### In-plane stress of LuCuSn (P6_3mc) as a function of biaxial strain in the (10-10) plane

The aim is to find the biaxial strain in the (10-10) plane for which LuCuSn (P6_3mc) has an in-plane stress of 2.5 GPa, to within 0.3 GPa. Calculations with r2SCAN, carried out in GPAW, serve this purpose. For this purpose, computations are limited to the values -1.6, -0.8, +0.8 and +1.6 %.

At +0.8 %, the first run produces a value of 1.3 GPa.

The result so far is too low. The relation that more stretching needs more tensile stress determines the side on which the search continues, and the calculation at +1.6 % yields 2.5 GPa.

This value lies within the tolerance, and the search concludes.